Which of 12 crystals that contain magnesium had a bulk modulus of 82.23 GPa, within 5.00 GPa? To find out, we calculated the bulk modulus of one candidate at a time, using PBEsol in VASP. Earlier calculations had given us the formation energy for each candidate. The table below lists them.

```
candidate             formation energy (eV/atom)
Mg2ZnO3 (P2_1/m)                         -2.3478
MgSnPbSe3 (P3m1)                         -0.7091
MgSiSe3 (R-3)                            -0.6395
Mg2ZnTe3 (I-4m2)                         -0.6664
MgZnCd2Se4 (R3m)                         -0.7329
Mg2PI (R-3m)                             -0.8440
Mg2Zn2CdTe5 (Imm2)                       -0.5502
MgTiS3 (R-3)                             -1.3313
MgHfO3 (R-3)                             -3.2860
Mg3ZnCd2Se3S3 (P31m)                     -0.9836
MgNi2O3 (P-3m1)                          -1.3201
Mg3Zn2CdTe6 (Cm)                         -0.5938
```

Among crystals that contain magnesium, a higher formation energy had mostly gone together with a lower bulk modulus in earlier results. This pattern helped us decide which candidate to try.

1. The search started with MgSnPbSe3. The calculation gave 57.56 GPa.
2. Too low. We moved to a crystal with a lower formation energy and chose Mg3ZnCd2Se3S3, at -0.9836 eV/atom. Its result was 56.35 GPa.
3. The calculation for Mg3ZnCd2Se3S3 moved away from the target. This went against the rule of thumb, so the formation energy did not tell the whole story. The search continued. Since the value was too low, the next candidate needed a lower formation energy. We took MgTiS3 (-1.3313 eV/atom), which gave 79.06 GPa.

This was the crystal we had been looking for, so the search stopped here.